# Search over the strain along [010] under uniaxial stress for a specified volume per atom in ZrTiSi2 (Pmn2_1)

For ZrTiSi2 (Pmn2_1), we look for the strain along [010] under uniaxial stress giving a volume per atom of 15.88 Å³, accepting results within 0.02 Å³. The calculations use r2SCAN in VASP. The workflow supports runs at the following settings only: -4.5, -3, -1.5 and 0 %.

Starting at 0 % gives a value of 16.23 Å³.

Because stretching a crystal usually gives it more volume and the current value is too high, the workflow selects -3 % as the next setting. It returns 16.00 Å³.

Drawing a straight line through the two most recent points suggests about -4.6 %. The closest setting that can be used is -4.5 %, yielding 15.89 Å³.

The result is close enough to 15.88 Å³, and the search stops here after three runs.